**Finding the pressure at which Si2SnC (Pmm2) has the volume per atom we want**

Here is the question. At which pressure does the volume per atom of Si2SnC (Pmm2) reach 17.097 Å³, within 0.080 Å³? We answer it with PET-OMat-S calculations in UPET. Nothing between the listed points is computed. The available settings are 0, 1.5, 3 and 4.5 GPa.

Start with 1.5 GPa. The value comes out at 17.603 Å³.

Right now we are too high. From physics, pressure lowers the volume per atom. So the next run should use 4.5 GPa. That run gives 16.534 Å³.

A linear estimate from the last two points puts the target near 2.9 GPa. We run at 3 GPa, the closest available setting. That gives 17.046 Å³.

This is close enough to 17.097 Å³. We are done, after three runs.

The table below lists every run described so far. They appear in the order in which they were done.

\begin{tabular}{lr}
\hline
pressure (GPa) & volume per atom (Å³) \\
\hline
1.5 & 17.603 \\
4.5 & 16.534 \\
3 & 17.046 \\
\hline
\end{tabular}